For Ni7Si2Ge2 (P3m1), the aim is a lattice parameter a of 3.876 Å, within 0.003 Å. The question is what pressure gets there, and PBEsol calculations in VASP answer it. The calculations can only be run at a fixed set of settings: 0, 3, 6 and 9 GPa.

Starting at 3 GPa, the calculation gives 3.869 Å. The result so far is too low, and physics points the way: pressure usually shortens the lattice parameters. Moving accordingly to 0 GPa gives 3.886 Å. Neither 0 GPa nor 3 GPa lands within the tolerance, although these neighbouring settings give results on either side of 3.876 Å. The nearer one is 3 GPa, with 3.869 Å. Interpolating in a straight line, the target would be reached at about 1.8 GPa.